### Adjusting pressure to reach a chosen mean nearest-neighbour distance in BaS (rock salt)

This search looks for the pressure at which BaS (rock salt) reaches a mean nearest-neighbour distance of 3.2040 Å, within 0.0020 Å. I ran the calculations with PET-OMat-S in UPET. Calculations can be carried out at 0, 0.5, 1 and 1.5 GPa and at no other setting.

Starting point: 0.5 GPa, result 3.2162 Å. The last value was too high. Because pressure usually brings the atoms closer together, I chose 1 GPa for the next run, and it gave 3.2040 Å. The result lies within the tolerance of the target, so no further runs are needed.